### Pressure needed to reach a target mean nearest-neighbour distance in Y2ScAlO6 (P-6m2)

Using PET-OMAD-S in UPET, we determine at which pressure the mean nearest-neighbour distance of Y2ScAlO6 (P-6m2) comes to 2.0069 Å, within 0.0010 Å. The data set covers the settings 0, 1.5, 3 and 6 GPa and no others.

At 6 GPa, the starting point, the result is 1.9859 Å. The value so far is too low. Since pressure usually brings the atoms closer together, the next setting to try is 1.5 GPa, which gives 2.0018 Å. The last two results, joined by a straight line, reach the target at about 0.1 GPa. Taking the nearest available setting, 0 GPa, gives 2.0075 Å. Since this lies within the tolerance, the search is finished.

Each run mentioned above appears in the table below, listed in the order of execution.

```
pressure (GPa),mean nearest-neighbour distance (Å)
6,1.9859
1.5,2.0018
0,2.0075
```